On the biaxial strain in the (001) plane required for a given volume per atom of TiN (rock salt)

The aim is to find the biaxial strain in the (001) plane at which the volume per atom of TiN (rock salt) equals 9.614 Å³, within a tolerance of 0.020 Å³. The calculations use PBE in GPAW. The set of settings at which calculations were possible is limited to 0, +0.75, +1.5 and +2.25 %.

The search begins at +2.25 %, where the value obtained is 9.945 Å³. The search has so far produced a value that is too high. As stretching a crystal usually gives it more volume, the next run is made at +0.75 %, which returns 9.713 Å³.

On a linear estimate from the last two points, the target should be reached at roughly +0.11 %. At 0 %, the nearest setting available, the calculation gives 9.604 Å³. With this result inside the tolerance, the search is complete after three runs.